I wanted to find, among 10 crystals of space group Cm, one with a transverse speed of sound of 3.706 km/s give or take 0.080 km/s. Each candidate was calculated in turn with MACE-MPA-0 in MACE 0.3.16.

For each candidate I already had the mean atomic mass, shown in this table.

| candidate | mean atomic mass (u) |
|---|---|
| Al5CoAg | 43.1 |
| CrFeCo2N4 | 35.2 |
| Bi2Sb2Te4SeS | 128.3 |
| MgHgS2 | 72.3 |
| HfTaNb5N7 | 65.9 |
| MgZnGe2O6 | 33.1 |
| AlGaCd3SnO8 | 48.6 |
| Sc2TiGeO7 | 29.3 |
| TaW2Si4Ge2 | 89.6 |
| Mg4ZnHg3Te6Se2 | 105.5 |

In earlier results for crystals of space group Cm, the ones with a higher mean atomic mass mostly had a lower transverse speed of sound, which is what I used here.

First I calculated Mg4ZnHg3Te6Se2 and got 1.639 km/s. The value is too low, so Sc2TiGeO7 is tried next for its lower mean atomic mass of 29.3 u. It gives 3.724 km/s. This crystal is the one I was searching for.